Among 9 films with (11-20) faces that contain nitrogen, which has an ionisation energy of 5.408 eV, within 0.090 eV? We calculate the ionisation energy for one candidate after another with HSE06 in VASP 6.6.1. For each candidate, the band gap from earlier calculations is:

```json
[
  {"candidate": "CdCN2(11-20)", "crystal structure": "R-3m", "film": "15.9 Å", "band gap (eV)": 3.3},
  {"candidate": "Hf2CN4(11-20)", "crystal structure": "P-3m1", "film": "5.3 Å", "band gap (eV)": 2.6},
  {"candidate": "ZrZnN2(11-20)", "crystal structure": "P3m1", "film": "9.8 Å", "band gap (eV)": 3.3},
  {"candidate": "ScBN2(11-20)", "crystal structure": "P3m1", "film": "4.6 Å", "band gap (eV)": 2.2},
  {"candidate": "AlBN2(11-20)", "crystal structure": "R3m", "film": "8.5 Å", "band gap (eV)": 3.8},
  {"candidate": "MgCN2(11-20)", "crystal structure": "P6_3/mmc", "film": "8.1 Å", "band gap (eV)": 4.3},
  {"candidate": "GaBN2(11-20)", "crystal structure": "P3m1", "film": "5.7 Å", "band gap (eV)": 3.2},
  {"candidate": "Mg3N2(11-20)", "crystal structure": "R-3c", "film": "5.4 Å", "band gap (eV)": 1.0},
  {"candidate": "AlBPN(11-20)", "crystal structure": "P3m1", "film": "9.5 Å", "band gap (eV)": 2.4}
]
```

Among films with (11-20) faces that contain nitrogen, a larger band gap mostly goes with a higher ionisation energy, according to earlier results. The search uses this rule. The first run concerns CdCN2(11-20) and gives 5.550 eV. The result exceeds the target. We therefore choose GaBN2(11-20), whose band gap is smaller (3.2 eV), and obtain 5.858 eV. Contrary to the expected trend, GaBN2(11-20) lies further from the target. The band gap alone does not decide the outcome, and we proceed. Since the value is too high, we try Hf2CN4(11-20), which has a smaller band gap (2.6 eV). Result: 5.463 eV. The result meets the target of 5.408 eV, so this is the crystal that was looked for.